**Picking from crystals that contain aluminium by maximum zone-centre phonon frequency without LO shift**

Target maximum zone-centre phonon frequency without LO shift: 749.3 cm⁻¹, within 30.0 cm⁻¹. Candidates: 15 crystals that contain aluminium. Calculated one by one, SevenNet-l3i5, SevenNet.

Table of candidates with their known mean atomic mass:

```
candidate  structure  mean atomic mass (u)
La2AlRuO6     P4/mmm                    50
Al2SiGeO7         Cm                    24
TiTaAl4         Amm2                    56
V2ZnAl        P4/mmm                    49
LaAl2Pb2       P-3m1                   121
Al5Ni         I4/mcm                    32
LuAl2GaO6     P4/mmm                    39
ScAl3O6           Pm                    22
Al3NiPtRh       P4mm                    73
TiAl4Cu         Amm2                    37
Al2Co3Rh3      P-6m2                    67
Gd2TiAlO6      Fm-3m                    49
AlAuSe2         P3m1                    95
AlCuRu2        I-4m2                    73
YScAl2O6       P-3m1                    28
```

Among crystals that contain aluminium, earlier results link a higher mean atomic mass to a lower maximum zone-centre phonon frequency without LO shift in most cases. The choice follows this.

Started with Al2Co3Rh3. Got 309.8 cm⁻¹.

Under target, so lower mean atomic mass next. Candidate YScAl2O6, mean atomic mass 28 u. Result: 752.2 cm⁻¹.

The crystal we looked for is found. The search ends.